This example asks at which strain along [110] under uniaxial stress the uniaxial stress of Al2NiO4 (spinel) equals -1.957 GPa, to within 0.300 GPa. We answer it by calculations in VASP with PBEsol. Calculations are available only at the following settings: -1.5, -0.75, +0.75 and +1.5 %.

Our starting point is +0.75 %, which gives 1.107 GPa.

The value so far is too high. Since more stretching needs more tensile stress, the next setting should lie on the side this indicates, so we try -1.5 %. It gives -2.600 GPa.

The results at -1.5 % and +0.75 % enclose the target. We therefore run at -0.75 %, in between, and get -1.139 GPa.

The results for -1.5 % and -0.75 % enclose the target of -1.957 GPa. These two settings are neighbours, so there is nothing in between to try, and neither result lies within the tolerance. The closest result is the one for -1.5 %, namely -2.600 GPa. On a straight line between the two, the target corresponds to roughly -1.17 %.